At which pressure does the mean nearest-neighbour distance of TiC (rock salt) reach 2.1528 Å? A deviation of 0.0010 Å is allowed. The runs use r2SCAN in GPAW 26.7.0. The settings at which a calculation may be performed are restricted to 0, 2.5, 5 and 10 GPa.

The first result is 2.1662 Å. It comes from the run at 0 GPa. So far the result was too high. It is known that pressure usually brings the atoms closer together. That pointed to 2.5 GPa as the next setting. The run gave 2.1595 Å. The last two runs give a straight line. That line hits the target at roughly 5.0 GPa. So the next run is at 5 GPa. It yields 2.1531 Å. The target is met within the tolerance. That ends the search after three runs.